Screening crystals of space group Cm for a target volume per atom

Which of 11 crystals of space group Cm reaches a volume per atom of 20.781 Å³, within 0.500 Å³? To answer this, I computed the volume per atom of one candidate at a time with PBE+D3(BJ) in GPAW 26.7.0. The mean atomic mass of each candidate is already known and is listed in the table below.

\begin{tabular}{lr}
\hline
candidate & mean atomic mass (u) \\
\hline
Al3SbAsP & 51 \\
Bi4AsTe2Se2Br & 140 \\
ReWMoS6 & 73 \\
ReMo2S6 & 63 \\
VPtTe2Se2 & 110 \\
WSnS4 & 72 \\
BiSbTe2Se & 133 \\
NbMo2Se3S3 & 69 \\
TaMoAs2I2 & 113 \\
MoTeS & 85 \\
Nb3Te5Se & 111 \\
\hline
\end{tabular}

Within crystals of space group Cm, earlier calculations show that the volume per atom mostly rises together with the mean atomic mass, such that a higher mean atomic mass means a larger volume per atom. The search followed this trend.

I began with WSnS4 and found a volume per atom of 20.027 Å³. The value falls short of the target. I therefore chose a candidate with a higher mean atomic mass, namely ReWMoS6 (73 u), and obtained 17.031 Å³. For ReWMoS6 the value moved away from the target rather than toward it. The mean atomic mass therefore does not account for everything, but I kept using it as a guide. Since the result is below the target, the next candidate was MoTeS, with a higher mean atomic mass of 85 u. This gave 20.973 Å³. The crystal thus meets the criterion, and the search was complete after three runs.